**Searching crystals of space group I-4m2 that contain oxygen for a target band gap**

Among 11 crystals of space group I-4m2 that contain oxygen, which one comes to a band gap of 1.9 eV, within 0.1 eV? To find out, PBE calculations are run in VASP 6.6.1, one crystal at a time. From previous calculations, the formation energies of the candidates are:

```
candidate   formation energy (eV/atom)
LaTi2TaO8                        -2.99
Mg2Zn3O5                         -1.92
La3Si2N3O4                       -2.20
Ce2SiSnO8                        -2.70
VGaO4                            -2.00
HfGeO4                           -2.51
Li2MnFeO4                        -1.71
ZrTiSi2O8                        -2.95
K2TiPbO4                         -1.65
VAlO4                            -2.52
YNbO4                            -3.12
```

For crystals of space group I-4m2 that contain oxygen, earlier results suggest that formation energy and band gap move in opposite directions: a higher formation energy usually means a smaller band gap. This is how the candidates are chosen.

First calculated: La3Si2N3O4, giving 1.2 eV. That is below the target, so the next candidate has a lower formation energy: VAlO4, at -2.52 eV/atom. It gives 0.6 eV. For VAlO4 the value went the wrong way. This shows that formation energy is only a rough guide, and the search continues. Since the value lies below the target, we take YNbO4, whose formation energy is lower at -3.12 eV/atom. Its result is 1.9 eV. So this crystal meets the target 1.9 eV, and no further candidates need to be checked.